**Finding the biaxial strain in the (001) plane at which KNbO3 (cubic perovskite) reaches a target volume per atom**

At which biaxial strain in the (001) plane does the volume per atom of KNbO3 (cubic perovskite) reach 12.78 Å³, within 0.04 Å³? This section answers the question with LAK calculations in VASP. Calculations are available only at -2, -1, 0, +1 and +2 %.

Beginning at 0 %, the calculation returns 12.99 Å³. It is known that stretching a crystal usually gives it more volume. Given a result that is too high, the search continued with −1 %, which gave 12.79 Å³. This satisfies the tolerance around the target 12.78 Å³, and the search concludes after two runs.